Identification of a crystal with a given elastic constant C12 among crystals of three elements

It was to be determined which of 13 crystals of three elements has an elastic constant C12 of 92 GPa within 4 GPa. Candidates were calculated one after the other using the unnamed code at the LDA level. The table below gives the volume per atom of each candidate, as obtained in earlier calculations.

| candidate | volume per atom (Å³) |
|---|---|
| GaNiAs (half-Heusler) | 14.71 |
| NbPbS2 (P6_3/mmc) | 20.85 |
| NaCoO2 (R-3m) | 8.88 |
| Zn2TeSe (P-4m2) | 24.19 |
| AlGa2N3 (P3m1) | 10.78 |
| In4PN3 (P-43m) | 17.18 |
| Ag2BrCl (R-3m) | 20.46 |
| Rb3TaO8 (I-42m) | 15.30 |
| ScGaO3 (R-3) | 10.29 |
| MgZnO2 (P3m1) | 11.38 |
| Cu2BrCl (R-3m) | 16.20 |
| Au2BrCl (R-3m) | 20.28 |
| Nb4GeC3 (P-43m) | 15.68 |

For crystals of three elements, it was found earlier that the elastic constant C12 is mostly lower where the volume per atom is larger. This trend is used in selecting candidates.

1. The search was started with AlGa2N3. Its elastic constant C12 was found to be 140 GPa.
2. A result above the target was obtained, so Nb4GeC3 was selected, having a larger volume per atom of 15.68 Å³. The calculation gave 147 GPa.
3. Against expectation, the value for Nb4GeC3 lies further from the target. Evidently the volume per atom does not determine the outcome alone. The search was continued. Since the last result was too high, a candidate with a larger volume per atom was taken. For NbPbS2 (20.85 Å³), 53 GPa was obtained.
4. A linear estimate from the last two results placed the target at a volume per atom of about 18.71 Å³. The nearest candidate left was In4PN3 (17.18 Å³), which gave 100 GPa.
5. The value exceeds the target. Accordingly, Au2BrCl, whose volume per atom is larger at 20.28 Å³, was calculated next and yielded 91 GPa.

The target of 92 GPa is thus met within the tolerance, and the search is concluded after five runs.